At what biaxial strain in the (11-20) plane does the minimum direct gap of SiC (P3m1) reach 4.001 eV, within 0.008 eV? Calculations with mBJ in VASP 6.6.1 are used to answer this. The crystal structures had previously been relaxed with r2SCAN. Results can be obtained at 0, +0.75, +1.5 and +2.25 % and at no other setting.

A first run at 0 % gives 4.098 eV. At the extreme setting used first, the value was too high. This leaves only the settings on one side to be tried. The run at +0.75 % gives 4.055 eV.

The straight line through the two most recent results meets the target at about +1.69 %. The nearest possible setting is +1.5 %, and it gives 4.003 eV. That result lies within the tolerance, and the search is complete.

For reference, the runs are set out below in the order in which they were made.

\begin{tabular}{lr}
\hline
strain (\%) & minimum direct gap (eV) \\
\hline
0 & 4.098 \\
0.75 & 4.055 \\
1.5 & 4.003 \\
\hline
\end{tabular}